We have 10 crystals that contain indium and want one with a Young's modulus of 151 GPa, within 3 GPa. The Young's modulus is calculated for one candidate at a time, with SevenNet-l3i5 using SevenNet 0.13.0. The following table shows the mean nearest-neighbour distance of the candidates, as found in earlier calculations.

```json
[
  {"candidate": "Ga3InCd2O8", "structure": "R-3m", "mean nearest-neighbour distance (Å)": 2.0728},
  {"candidate": "GaIn5Sb2As3P", "structure": "Cm", "mean nearest-neighbour distance (Å)": 2.6265},
  {"candidate": "Zr10AlIn6Sn", "structure": "P-31m", "mean nearest-neighbour distance (Å)": 2.9466},
  {"candidate": "In3AuP2Te2", "structure": "P-4m2", "mean nearest-neighbour distance (Å)": 2.6659},
  {"candidate": "AlIn3N4", "structure": "P3m1", "mean nearest-neighbour distance (Å)": 2.0711},
  {"candidate": "Sc3InC", "structure": "Pm-3m", "mean nearest-neighbour distance (Å)": 2.4676},
  {"candidate": "Al4In4SbAs3P4", "structure": "Cm", "mean nearest-neighbour distance (Å)": 2.4770},
  {"candidate": "GaInBiP", "structure": "Cm", "mean nearest-neighbour distance (Å)": 2.5509},
  {"candidate": "AlGa4InP6", "structure": "P3m1", "mean nearest-neighbour distance (Å)": 2.4034},
  {"candidate": "Al2GaInSb2As2", "structure": "Pm", "mean nearest-neighbour distance (Å)": 2.5689}
]
```

For crystals that contain indium, a larger mean nearest-neighbour distance has mostly gone together with a lower Young's modulus in earlier results. We use this to decide which candidate to try.

We begin with In3AuP2Te2. Its Young's modulus comes out as 40 GPa. Below the target: a smaller mean nearest-neighbour distance is needed, and AlIn3N4, at 2.0711 Å, gives 152 GPa. Since the result lies within the tolerance of the target, this is the crystal we were searching for.